Objective: the share of S replaced by P at which Bi2S3 (sheet) has a maximum gap near the Fermi level of 1.136 eV, to within 0.010 eV. Method: PBE+D3(BJ) as implemented in VASP 6.6.1. Structural relaxation was performed with PBEsol before the property calculations. Calculations are available only at the following settings: 0, 4.76, 8.33 and 16.67 %.

Starting at 4.76 %, the calculation returns 0.917 eV. The value falls short of the target, and the direction of change is not yet known. A run at 16.67 % gives 0.855 eV. The step went the wrong way. A run on the opposite side, at 0 %, gives 1.130 eV. The setting 0 % yields 1.130 eV, which satisfies the target of 1.136 eV. Three runs were needed.